# Tuning the minimum direct gap of AlGa6InN8 (Pm) through the biaxial strain in the (010) plane

Which biaxial strain in the (010) plane brings the minimum direct gap of AlGa6InN8 (Pm) to 1.43 eV, within 0.02 eV? LDA calculations in CP2K give the answer. The geometries used here were relaxed with PBEsol beforehand. Runs are possible only at -1, -0.5, 0, +0.5 and +1 %.

The first run, at 0 %, gives 1.49 eV. This is above the target. With a single run the direction is unclear, so -1 % is tried next: 1.65 eV.

From the last two runs, a straight line points to about +0.38 %. Running at the nearest setting, +0.5 %, gives 1.42 eV. This meets the target of 1.43 eV within tolerance, and no further runs are needed.